### Ge3SnBr8 (P-6m2): biaxial strain in the (0001) plane needed for a chosen mean nearest-neighbour distance

Target: a mean nearest-neighbour distance of 2.8888 Å for Ge3SnBr8 (P-6m2), within 0.0020 Å, to be reached by adjusting the biaxial strain in the (0001) plane. Runs use rev-vdW-DF2 in Quantum ESPRESSO. The settings open to us are limited to -4.5, -3, -1.5 and 0 %.

The first run, at 0 %, gives 2.9013 Å. Current result too high, and stretching a crystal usually moves its atoms apart, so the search moves to -1.5 %. Result: 2.8878 Å. The search ends with this run, as the result lies within the tolerance. Exactly 2.8888 Å would need about -1.39 %, interpolated between the runs.